# Adjusting strain along [100] under uniaxial stress to reach a target transverse strain for Cu3SbS4 (I-42m)

Goal: a transverse strain of 0.56 % for Cu3SbS4 (I-42m), within 0.08 %, by adjusting the strain along [100] under uniaxial stress. All runs use PBEsol in GPAW 26.7.0. In this workflow I am limited to the settings -2, -1, +1 and +2 %.

The run at +1 % comes first and gives −0.40 %. So far the result has been too low. A crystal that is stretched in one direction usually shrinks across it, which is why I chose −1 % for the next run. The result was 0.40 %. Still short of the target, I go further in the same direction, to −2 %, which gives 0.81 %. Between the neighbouring settings −2 % and −1 % the result passes 0.56 %, but it lands within the tolerance at neither. The nearest result is 0.40 %, at −1 %. A straight-line estimate places the target at about −1.4 %.

The following table gives the complete sequence of runs, in the order I ran them.

| strain (%) | transverse strain (%) |
|---|---|
| 1 | −0.40 |
| −1 | 0.40 |
| −2 | 0.81 |